# Screening of crystals that contain cadmium for transverse speed of sound

This memo describes a search among 13 crystals that contain cadmium for one with a transverse speed of sound of 2.7 km/s, within 0.1 km/s. Candidates are calculated one by one with MACE-MPA-0+D3(BJ) in MACE.

The candidates and their mean nearest-neighbour distance, as obtained in earlier calculations, are listed in the table below.

| candidate | mean nearest-neighbour distance (Å) |
|---|---|
| ZnCdSiO4 (Pmma) | 1.88 |
| Cd2Bi2BrClO4 (Pm) | 2.28 |
| BeCdSeS (P3m1) | 2.24 |
| Mg2ZnCdO4 (Pm) | 1.99 |
| MgZn4CdO6 (Cm) | 1.99 |
| ZrCdAu6S6 (R3) | 2.40 |
| MgZn3CdS5 (R3m) | 2.36 |
| Ce2CdSnO6 (R3) | 2.26 |
| MgZn4Cd3O8 (P3m1) | 2.01 |
| CdTe (wurtzite) | 2.83 |
| CdSnO3 (R32) | 2.12 |
| MgZnCdTe3 (P3m1) | 2.73 |
| CdS (rock salt) | 2.72 |

Within crystals that contain cadmium, earlier results show a lower transverse speed of sound for most of those with a larger mean nearest-neighbour distance. This serves as a guide in choosing among the candidates.

The search begins with MgZnCdTe3. Its transverse speed of sound is calculated as 1.6 km/s.

With the result too low, a candidate with a smaller mean nearest-neighbour distance is selected, namely CdSnO3 at 2.12 Å. It yields 2.6 km/s.

The crystal sought has thus been found after two runs.